I have 11 crystals that contain cobalt to choose from and want one with a volume per atom of 11.21 Å³, within 0.08 Å³. The volume per atom is calculated with PBEsol in VASP, candidate by candidate.

As a guide, here is the known mean atomic mass of each candidate.

| candidate | mean atomic mass (u) |
|---|---|
| ZrCo6SiGe5 (P6mm) | 64.31 |
| Fe7CoNi5Pt (P4mm) | 67.03 |
| Nb6CoCu (Pm-3) | 84.99 |
| CdCo2SnO6 (R3) | 44.50 |
| Co4AsC2Cl (P-6m2) | 46.27 |
| Co8NiMo (P3m1) | 62.61 |
| Co3C (Pnma) | 47.20 |
| Co2NiIr (P-6m2) | 92.19 |
| Co5PdSiGe2 (Amm2) | 63.83 |
| MnFeCo3Pt3 (P4mm) | 109.10 |
| Fe4CoNi3 (P4mm) | 57.30 |

For crystals that contain cobalt, earlier results suggest that the volume per atom is mostly larger where the mean atomic mass is higher. I let this guide the search.

1. The first candidate is Fe4CoNi3. Its volume per atom comes out as 10.76 Å³.
2. Too low, so the next candidate should have a higher mean atomic mass. I pick Co8NiMo, with 62.61 u, which gives 10.93 Å³.
3. A straight line through the last two results puts the target at a mean atomic mass of about 71.36 u. Of the crystals left, Fe7CoNi5Pt comes nearest, with 67.03 u, and it gives 11.22 Å³.

With this crystal I have found the one with 11.21 Å³, after three runs in all.